## Mean nearest-neighbour distance of MgAgSb (half-Heusler) against thickness of a film with (110) faces, aiming for a target value

The question is at what thickness of a film with (110) faces the mean nearest-neighbour distance of MgAgSb (half-Heusler) reaches 2.740 Å, to within 0.002 Å. It is answered by calculations with PBEsol in VASP. For reference, the available settings are 4.6, 6.9, 9.2 and 11.4 Å, and no others.

First run at 4.6 Å: 2.690 Å. Value too low on the first run, at the limit of the range. With only one side left to try, 9.2 Å is the obvious next step. It returns 2.744 Å. The target lies between the results at 4.6 Å and 9.2 Å, so the next run is at 6.9 Å, between the two. It gives 2.739 Å. That is within the tolerance of the target, so the search stops here after three runs.